**Search among crystals of space group P-3m1 for a crystal with the wanted shear modulus**

The question is which of 13 crystals of space group P-3m1 has a shear modulus of 134 GPa, to within 3 GPa. The shear modulus is calculated for one candidate at a time with PET-OMAD-S in UPET 0.3.1. Earlier calculations give the following values of formation energy for the candidates.

\begin{tabular}{lr}
\hline
candidate & formation energy (eV/atom) \\
\hline
GaIn2Se3 & -0.4171 \\
Hf2MoN3 & -1.3886 \\
Ba2SrHg3 & -0.5457 \\
Ca2MgS3 & -1.9634 \\
Mg3Bi2 & -0.2417 \\
GaIn2Te3 & -0.2708 \\
GaIn2S3 & -0.4526 \\
La3ZnAg2 & -0.3419 \\
HfTiTaN3 & -1.6644 \\
Sc3C2I & -0.7883 \\
Ge3Te2S & -0.1282 \\
GeSn2S3 & -0.3918 \\
AlIn2As3 & -0.1055 \\
\hline
\end{tabular}

For crystals of space group P-3m1, earlier data show a lower shear modulus mostly accompanying a higher formation energy. That trend informs which candidate comes next.

A first run on La3ZnAg2 returns a shear modulus of 7 GPa.

Too low. Moving to a lower formation energy, we try HfTiTaN3 (-1.6644 eV/atom), which gives 136 GPa.

This crystal meets the target of 134 GPa, so no further candidates need checking.